This section describes a search among 13 crystals of space group P-4m2 that contain nitrogen for a volume per atom of 8.217 Å³ (tolerance 0.400 Å³). Candidates were calculated sequentially with PET-MAD-S 1.6 in UPET. The following table gives the known mean atomic mass for every candidate.

```
candidate  mean atomic mass (u)
AlBN2                      16.5
ScGaN2                     35.7
NaYCdN2                    50.5
Ti8N5                      34.8
ScAlN2                     25.0
B2AsN                      27.6
RbYCdN2                    63.0
CsZrCuN2                   63.1
KLiPbN2                    56.3
YAlN2                      36.0
Al2GaInN4                  36.8
LuNbN2F2                   55.6
Co2NF                      37.7
```

Previous results for crystals of space group P-4m2 that contain nitrogen show a general tendency for the volume per atom to be larger when the mean atomic mass is higher, and candidates were chosen with this in mind.

For B2AsN, taken first, the result is 9.620 Å³. This is too high, so a crystal with a lower mean atomic mass was chosen next: ScAlN2, with a mean atomic mass of 25.0 u. It gives 12.366 Å³. That ScAlN2 lies further from the target than expected shows that the mean atomic mass is not all that matters. Being above the target, this result points to a lower mean atomic mass. AlBN2, with 16.5 u, was therefore calculated next and gives 8.036 Å³. Its value matches the target of 8.217 Å³ within the tolerance, so this is the crystal being looked for.